# Search among crystals that contain indium for a target band gap

Target: a band gap of 1.056 eV (within 0.030 eV) among 12 crystals that contain indium. Candidates are calculated one at a time with G0W0@r2SCAN using VASP 6.6.1. Structures used here come from an earlier relaxation with HSE06+D3. The mean atomic mass is already known for each candidate:

```
candidate    structure  mean atomic mass (u)
InSe              R-3m                 96.90
Ga7InTe3Se5       P3m1                 86.28
InS               R-3m                 73.44
In8Se7S            R3m                 93.96
In8SeS7            R3m                 76.37
InSiTe3          P-31m                105.14
In2TeSe          P-6m2                109.05
AlIn2Se3            P1                 82.26
In2TeSe          P-3m1                109.05
InSe               R3m                 96.90
InSe          P6_3/mmc                 96.90
In8Se5S3            Cm                 88.10
```

In earlier results for crystals that contain indium, those whose mean atomic mass is higher mostly have a smaller band gap. The selection follows this rule, restricted to crystals that contain indium.

1. The search begins with AlIn2Se3, whose band gap comes out at 2.150 eV.
2. The next candidate, In2TeSe (P-6m2), has a higher mean atomic mass of 109.05 u and gives 0.905 eV.
3. A straight line through the last two results puts the target at a mean atomic mass of about 105.80 u. InSiTe3 comes nearest among those left (105.14 u) and gives 1.069 eV.

This crystal is the one that was looked for. No further candidates are checked.